The task: find one of 14 crystals that contain bismuth whose volume per atom is 38.2 Å³, within 0.9 Å³. We calculate candidates one by one with PBE in VASP.

The table gives the known mean atomic mass of each candidate.

```
candidate                  mean atomic mass (u)
CdBi3O (Pm-3m)                            151.1
BiP2 (fluorite)                            90.3
AlBBi2 (P-4m2)                            113.9
Si2BiTe5 (R-3m)                           112.9
In2BiSb (P-4m2)                           140.1
Zn3Bi2 (P4/mmm)                           122.8
BiAs2 (cubic Laves)                       119.6
BiF2 (I4/mmm)                              82.3
BiAs (P3m1)                               142.0
BiC (rock salt)                           110.5
Bi2Se5 (P-3m1)                            116.1
PbBiH3 (cubic perovskite)                  83.8
CdBiO4 (P4/mmm)                            64.2
BiSb (WC type)                            165.4
```

Among crystals that contain bismuth, a higher mean atomic mass mostly goes with a larger volume per atom, as earlier results show. This guides our next pick. We start with Bi2Se5. The result is 32.3 Å³. The result lies below the target. The next candidate needs a higher mean atomic mass. We take In2BiSb (140.1 u) and get 38.4 Å³. This crystal fits the target of 38.2 Å³. We end the search here.